Looking for a band gap of 3.8 eV within 0.1 eV among 10 crystals of space group I-42d, calculating one candidate at a time with r2SCAN in VASP 6.6.1. Structures come from an earlier relaxation with PBEsol.

The mean atomic mass of each candidate is already known:

```
candidate  mean atomic mass (u)
CuBSe2                     58.1
MgCdSe2                    73.7
YGaN2                      46.7
HfSi2N4                    41.5
MgSiAs2                    50.6
CuBTe2                     82.4
CuBS2                      34.6
Si2GeN4                    26.4
CuBO2                      26.6
CdSnSb2                   118.7
```

The choice is guided by earlier results for crystals of space group I-42d, where a higher mean atomic mass mostly came with a smaller band gap.

First candidate: CuBSe2, with a band gap of 1.7 eV.

That falls short. Trying a lower mean atomic mass with Si2GeN4 (26.4 u) gives 3.8 eV.

That matches 3.8 eV within the tolerance, so this is our crystal.